For SnSeS (single layer), the biaxial strain in its plane is sought at which the maximum zone-centre phonon frequency without LO shift comes to 320.55 cm⁻¹ (within 1.00 cm⁻¹). The runs use PET-MAD-S 1.6+D3(BJ) in UPET 0.3.1. Only the settings -1.2, 0, +1.2 and +2.4 % are available for runs.

The first run, at 0 %, gives 335.53 cm⁻¹. Too high. With one run the direction is unknown, so a second run is made at -1.2 %. It gives 342.68 cm⁻¹.

By a straight line through the last two points, the target lies at about +2.5 %. +2.4 % is nearest and gives 320.69 cm⁻¹. This matches the target of 320.55 cm⁻¹ within the tolerance, so the search ends after three runs.